We searched 11 films that contain carbon for one with a surface energy of 0.66 J/m², within 0.10 J/m². Each candidate was calculated in turn with r2SCAN+D3(BJ) in the unnamed plane-wave code. Earlier calculations provide the mean nearest-neighbour distance for all candidates. The table lists them.

| candidate | crystal structure | film | mean nearest-neighbour distance (Å) |
|---|---|---|---|
| ZnCN2(110) | I-42d | 15.5 Å | 1.399 |
| CO2(001) | P4_12_12 | 4.2 Å | 1.286 |
| CdCN2(10-10) | R-3m | 6.1 Å | 1.450 |
| TiV2C2(11-20) | R-3m | 10.3 Å | 1.980 |
| SiC(100) | C2/m | 14.9 Å | 1.727 |
| Ag2CO3(001) | P2_1/m | 14.8 Å | 1.578 |
| TaNbC2(110) | P4/mmm | 4.5 Å | 2.137 |
| Mg3RuC4(100) | Immm | 5.1 Å | 1.778 |
| TaC(110) | rock salt | 14.1 Å | 2.174 |
| HfTaNbC3(010) | Imm2 | 9.0 Å | 2.165 |
| RbSrCO3F(11-20) | P-6m2 | 7.9 Å | 1.836 |

The choice of candidates followed a trend from earlier results for films that contain carbon. In these, the mean nearest-neighbour distance and the surface energy mostly rise together. HfTaNbC3(010) was calculated first. It gives 2.01 J/m². The value is too high. The next candidate, RbSrCO3F(11-20), has a smaller mean nearest-neighbour distance of 1.836 Å and gives 0.61 J/m². The result is within the tolerance, so the search ends with this crystal after two runs.